In this protocol the band gap of 15 crystals that contain aluminium is calculated one crystal after the other with PBE in VASP until one of them reaches 2.7 eV within 0.1 eV.

For each candidate, the mean nearest-neighbour distance is already known from previous calculations, as the table shows.

```
candidate,structure,mean nearest-neighbour distance (Å)
Mn2AlIn3Co2,Fmmm,2.72
GaAlN2,Pm,1.92
Al3Co2Cu,C2/m,2.49
Al3InAg4Te8,C2,2.71
YSc2Al3N6,C2/m,2.07
Al4GaInN6,Pm,1.92
AlIn2AsN4,Pm,1.96
Al2GaCl9,P-3m1,2.35
Al5Cu3,Pmm2,2.64
Zn2Al2GaInO8,Cm,1.94
Al3In3As2P4,Cm,2.44
CaAl2GaAs,P3m1,2.64
AlGaIn6Sb4As4,Pm,2.67
Al3Ga2InP6,P31m,2.40
AlInP2,P-4m2,2.44
```

In earlier results for crystals that contain aluminium, those with a larger mean nearest-neighbour distance have mostly shown a smaller band gap, and the selection of candidates relies on this.

We begin with AlInP2, and the calculation gives 1.6 eV.

To raise the value toward the target, a crystal with a smaller mean nearest-neighbour distance is chosen next: YSc2Al3N6, at 2.07 Å, which gives 0.8 eV.

For YSc2Al3N6 the result departs from the target instead of approaching it, so the mean nearest-neighbour distance cannot be all that matters. The search goes on from here. Because the last result is too low, we move to GaAlN2, whose mean nearest-neighbour distance of 1.92 Å is smaller. The calculation yields 2.7 eV.

With this value inside the tolerance, the crystal sought has been found, and the search ends after three runs.